Which of these 8 crystals that contain silver has a mean nearest-neighbour distance of 2.754 Å, within 0.020 Å? We calculate the mean nearest-neighbour distance one candidate at a time, using PBE in VASP 6.6.1. The search starts from the known mean atomic mass of each crystal, listed here.

```
candidate         mean atomic mass (u)
CoAg (R-3m)                         83
InAg (WC type)                     111
CoCu3Ag (Imm2)                      71
AlAg (Cmmm)                         67
FeAg (P4/mmm)                       82
In3Ag (I4/mmm)                     113
MnAl4Ag (I4/mmm)                    45
InCuAgPt (Pmmm)                    120
```

Earlier results on crystals that contain silver are used here. In that group, the mean nearest-neighbour distance is mostly larger where the mean atomic mass is higher.

The first run is on In3Ag. It gives 3.248 Å.

Too high, so we look for a lower mean atomic mass. AlAg has 67 u. It gives 2.749 Å.

The target was 2.754 Å. This crystal meets it, so the search stops.